## Search among crystals that contain antimony for a given minimum direct gap

Goal: which of 13 crystals that contain antimony has a minimum direct gap of 1.4 eV, within 0.1 eV? Minimum direct gap calculated one candidate at a time, with PBE in CP2K. Crystal structures: relaxed with PBEsol first. The values here were calculated on those. Mean atomic mass is already known for every candidate. Listed below.

| candidate | structure | mean atomic mass (u) |
|---|---|---|
| AlIn2Sb3 | I-4m2 | 104 |
| Al2In3Sb5 | Imm2 | 101 |
| Al5Sb4As | R3m | 70 |
| Cs4NiPdSb4 | C2/m | 118 |
| Al4GaSbAs4 | R3m | 60 |
| K2NbSbO6 | Pmm2 | 39 |
| TaVSb2O10 | Amm2 | 45 |
| NbPb2SbO6 | Amm2 | 73 |
| Al2SbP | P-4m2 | 52 |
| CsNb2SbO7 | P4/mmm | 50 |
| FeSbS | P2_1/c | 70 |
| TaBiSb2O10 | Amm2 | 57 |
| GeSb2O5 | Cmc2_1 | 50 |

For crystals that contain antimony, a higher mean atomic mass mostly goes with a smaller minimum direct gap. That is from earlier results. We use it to pick the next candidate.

First candidate: Al5Sb4As. Minimum direct gap: 0.4 eV.

Under target, so lower mean atomic mass next. Candidate K2NbSbO6, mean atomic mass 39 u. Result: 1.4 eV.

This is the crystal we were looking for. The search ends.